## Pressure required for a given band gap of TaNbO5 (I4mm)

Problem: find the pressure at which the band gap of TaNbO5 (I4mm) reaches 1.515 eV within 0.008 eV. The band gap is calculated with PBE in Quantum ESPRESSO. Calculations are available only at the following settings: 0, 2, 4, 6 and 8 GPa.

At 0 GPa the calculation yields 1.348 eV. An extreme setting was used first and gave a value below the target. The search is thus confined to the settings on the opposite side, of which 2 GPa is taken next. It yields 1.387 eV.

Assuming a straight line through the last two results, the target lies near 8.6 GPa. The run is made at the closest available setting, 8 GPa, and gives 1.511 eV. With this result the target of 1.515 eV is reached within the tolerance, and the search stops.

The runs are summarized in the following table, in chronological order.

```
pressure (GPa)  band gap (eV)
0                       1.348
2                       1.387
8                       1.511
```